# Search among crystals that contain bismuth for a wanted minimum direct gap

Of 13 crystals that contain bismuth, which reaches a minimum direct gap of 3.21 eV (tolerance 0.10 eV)? Each candidate is calculated in turn with HSE06 in VASP 6.6.1. The structures used here were first relaxed with r2SCAN.

Each candidate's mean atomic mass is already available:

| candidate | structure | mean atomic mass (u) |
|---|---|---|
| AlBiO3 | R3c | 56.8 |
| LiTi2BiO6 | R3 | 40.8 |
| KMgBiH6 | P3m1 | 30.9 |
| LiBiTeO6 | Imma | 48.8 |
| B4BiP3 | Amm2 | 43.1 |
| V2GaBiO8 | P-1 | 42.4 |
| YCu3Bi2O6 | C2/m | 66.1 |
| RbMnBi | P4/nmm | 116.5 |
| TlBiSe2 | R-3m | 142.8 |
| AgBiO2 | R-3m | 87.2 |
| ScBiO3 | R-3c | 60.4 |
| Al2InBiP2 | Cm | 73.3 |
| Sc2AlBiO6 | P-6m2 | 42.2 |

The choice of candidate relies on earlier results for crystals that contain bismuth, in which a higher mean atomic mass mostly came with a smaller minimum direct gap.

Run 1: Al2InBiP2. Result 1.16 eV.

A lower mean atomic mass should raise the result. Candidate KMgBiH6 (30.9 u) gives 3.91 eV.

Straight-line estimate: mean atomic mass 41.7 u. Next: Sc2AlBiO6, at 42.2 u. Result 3.22 eV.

That matches the target within tolerance. The search ends with this crystal.